The question: which of 14 crystals of two elements has a maximum zone-centre phonon frequency without LO shift of 347.23 cm⁻¹, within 30.00 cm⁻¹? The maximum zone-centre phonon frequency without LO shift is calculated with SevenNet-0+D3(BJ) in SevenNet, for one candidate at a time.

We start from known values. Earlier calculations give the mean nearest-neighbour distance listed here for each candidate.

| candidate | structure | mean nearest-neighbour distance (Å) |
|---|---|---|
| P2Se3 | P2_1/c | 2.3125 |
| InTe | P6_3/mmc | 2.8272 |
| InSe | R3m | 2.6634 |
| AgI | P4/nmm | 2.8726 |
| Mg3Sb2 | P-3m1 | 2.8662 |
| GaSe | R3m | 2.4594 |
| Ge3N4 | I-43d | 1.8563 |
| InS | P-6m2 | 2.5306 |
| GaP | wurtzite | 2.3539 |
| NaCl | rock salt | 2.7899 |
| Sb2Se3 | Pnma | 2.7132 |
| SiO2 | I4_1/amd | 1.7612 |
| ZnTe | P6_422 | 2.6740 |
| Sb2Te3 | Pnma | 2.9369 |

Earlier results for crystals of two elements show a pattern. Those with a larger mean nearest-neighbour distance mostly have a lower maximum zone-centre phonon frequency without LO shift. This guides our choice. AgI comes first. Its maximum zone-centre phonon frequency without LO shift is 120.61 cm⁻¹. This is below the target. Next comes InS, whose mean nearest-neighbour distance is smaller: 2.5306 Å. It gives 305.08 cm⁻¹. A straight line through the last two results puts the target at a mean nearest-neighbour distance of about 2.4525 Å. Of the candidates left, GaSe comes nearest, at 2.4594 Å, and it gave 285.13 cm⁻¹. This goes the wrong way. GaSe breaks the rule of thumb, which shows that the mean nearest-neighbour distance alone does not decide. The search continues. A smaller mean nearest-neighbour distance should bring the value up. So we try GaP, at 2.3539 Å. The result is 328.04 cm⁻¹. GaP meets the target with 328.04 cm⁻¹. The search took four runs.